## Controlling the uniaxial stress of SrMg2N2 (P-3m1) with the strain along [11-20] under uniaxial stress

Our aim is a uniaxial stress of 1.137 GPa for SrMg2N2 (P-3m1), within 0.300 GPa, by choosing the strain along [11-20] under uniaxial stress. We find the right setting through PBEsol calculations done with VASP. The settings open to us are limited to -1.6, -0.8, +0.8 and +1.6 %, so only these can be considered.

We start with +1.6 % and obtain 2.610 GPa. The result is too high. Physics helps with the next choice here: more stretching needs more tensile stress. Following this, we move to -0.8 %, which gives -1.369 GPa.

A straight line through the last two runs reaches the target at about +0.71 %. The nearest setting available is +0.8 %, which gives 1.331 GPa. This is within the tolerance, so the search ends here.